## GaIn2P3 (Cm): adjusting share of Ga replaced by Al to reach a set lattice parameter c

Task: find the share of Ga replaced by Al at which the lattice parameter c of GaIn2P3 (Cm) reaches 10.7121 Å, within 0.0007 Å. Calculations with PET-OMAD-S in UPET answer this. At 0, 25, 50, 75 and 100 % a run is possible, and at no other setting.

Starting at 50 % yields 10.7181 Å. That is too high. One run cannot show which way to go, so a second one follows at 25 %. It gives 10.7156 Å.

Going the same way, the search continues at 0 %. Result: 10.7117 Å. That is within the tolerance of the target, so the search ends. Exactly 10.7121 Å lies at about 2.6 %, interpolating between runs.

For reference, the runs in the order they were carried out:

| share replaced (%) | c (Å) |
|---|---|
| 50 | 10.7181 |
| 25 | 10.7156 |
| 0 | 10.7117 |